This entry records a search among 9 crystals of space group Cmcm for one with a minimum direct gap of 1.88 eV, within 0.06 eV. Candidates are calculated one after another with PBE, using Quantum ESPRESSO 7.5.

The candidates and their mean nearest-neighbour distance, taken from earlier calculations, are shown below.

| candidate | mean nearest-neighbour distance (Å) |
|---|---|
| C | 1.5289 |
| La3ReO8 | 2.0889 |
| KAu2Br3 | 2.6710 |
| CdSn2O5 | 2.0768 |
| Y3ReO8 | 2.0380 |
| SrCuBiS3 | 2.5698 |
| RbAu2Br3 | 2.8214 |
| K2AgBi | 3.2392 |
| CsAu2Br3 | 2.8523 |

In earlier results for crystals of space group Cmcm, those with a larger mean nearest-neighbour distance have mostly had a smaller minimum direct gap. This trend, which holds for crystals of space group Cmcm, is used to guide the choice.

1. First, CdSn2O5 is calculated: 0.57 eV.
2. Too low, so C is chosen next for its smaller mean nearest-neighbour distance of 1.5289 Å. Its result is 3.63 eV.
3. On a linear estimate, the target corresponds to a mean nearest-neighbour distance near 1.8422 Å. Among the remaining crystals Y3ReO8 is closest, at 2.0380 Å, and its result is 2.02 eV.

Search closed after three runs. On the evidence gathered, the wanted mean nearest-neighbour distance should lie between 2.0380 Å and 2.0768 Å. None of the candidates not yet calculated falls in that window. Of those calculated, Y3ReO8 came nearest, at 2.02 eV.